We calculate the volume per atom of ZrHfMo2N4 (P-6m2) with PET-OMat-S in UPET 0.3.1 at several values of the biaxial strain in the (0001) plane until it equals 11.351 Å³ within 0.030 Å³. Runs can be made at -2, -1, 0, +1 and +2 % only.

The first run, at 0 %, gives 11.027 Å³.

Stretching a crystal usually gives it more volume. With the value too low, the search moves to +2 %, which gives 11.337 Å³.

This lies within the tolerance. Done after two runs.